The aim is to identify which of 12 crystals of space group P2_13 has a lattice parameter a of 4.449 Å, within 0.020 Å. The lattice parameter a is calculated for one candidate at a time with SevenNet-0 in SevenNet 0.13.0.

The table below lists the candidates together with their mean atomic mass, which is available beforehand.

```
candidate	mean atomic mass (u)
AlNi	42.8
NiSi	43.4
AlCo	43.0
IrSi	110.2
FeSi	42.0
CrGe	62.3
AlPt	111.0
CoSi	43.5
RhGe	87.8
HfSO	75.5
PtSi	111.6
CoGe	65.8
```

Among crystals of space group P2_13, a higher mean atomic mass has mostly been found together with a larger lattice parameter a in earlier results, and the search is guided accordingly.

Starting with AlPt, a value of 4.917 Å was obtained. As the last result is too high, HfSO, with a lower mean atomic mass (75.5 u), was calculated next and gave 5.697 Å. Contrary to expectation, HfSO gave a result further from the target, so the mean atomic mass cannot serve as the sole guide. Further candidates are considered. To bring the value down, the search moved to a lower mean atomic mass: AlNi, with 42.8 u, gave 4.616 Å. Since the value was above the target, FeSi was tried next, with a lower mean atomic mass of 42.0 u. The result was 4.448 Å. This is within the tolerance of the target, so this crystal is the one sought, and the search was ended after four runs.